Which of these 11 crystals of space group P2_1/c has a band gap of 3.4 eV, within 0.2 eV? We calculate the band gap one candidate at a time with HSE06@PBE in GPAW 26.7.0. Before these calculations, we relaxed all structures with PBEsol. For guidance we have the mean atomic mass of all candidates, as follows:

```
candidate	mean atomic mass (u)
YNbO4	40.97
Sn2Sb2O7	53.90
BaPO3	43.26
ZrHfO4	55.62
Sn2P2O7	37.40
Sn2As2O7	45.39
BaGa2As2	85.32
IrP2	84.72
NaLa2TaO6	57.78
SrLa2SnO6	58.01
LiYO2	31.96
```

In earlier results for crystals of space group P2_1/c, those with a higher mean atomic mass have tended to show a smaller band gap, and we use that to choose the next candidate.

First up is IrP2, with a band gap of 1.3 eV.

To bring the value up to the target, we chose a crystal with a lower mean atomic mass, namely SrLa2SnO6 at 58.01 u. The result is 3.4 eV.

With 3.4 eV, SrLa2SnO6 meets the target, and the search ends after two runs.